Tuning the density of NbMoN2 (P-3m1) by biaxial strain in the (0001) plane

At which biaxial strain in the (0001) plane does the density of NbMoN2 (P-3m1) reach 8.89 g/cm³, within 0.04 g/cm³? This is answered here by calculations with PET-MAD-S 1.6 in UPET 0.3.1. For reference, the available settings are -3, -1.5, 0, +1.5 and +3 %, and no others.

A first run is made at -3 %. The result is 9.05 g/cm³. It is known that stretching a crystal usually lowers its density. With the current value too high, the next setting to try is 0 %, which yields 8.68 g/cm³. From the last two runs, a linear estimate gives roughly -1.7 %. The next run is at -1.5 %, the nearest available setting, with a result of 8.87 g/cm³. That is close enough to the target of 8.89 g/cm³, and the search stops here.